To determine the pressure that gives Cu2O (Pn-3m) a density of 6.27 g/cm³ (within 0.04 g/cm³), I performed calculations with MACE-MPA-0 in MACE 0.3.16. The available data are limited to the settings 0, 5, 10, 15 and 20 GPa.

The first run, at 0 GPa, gives 6.01 g/cm³. It is known that pressure raises the density. With the current value too low, this points me towards 5 GPa, where the result is 6.25 g/cm³. This lies within the tolerance of the target, so I end the search here, after two runs.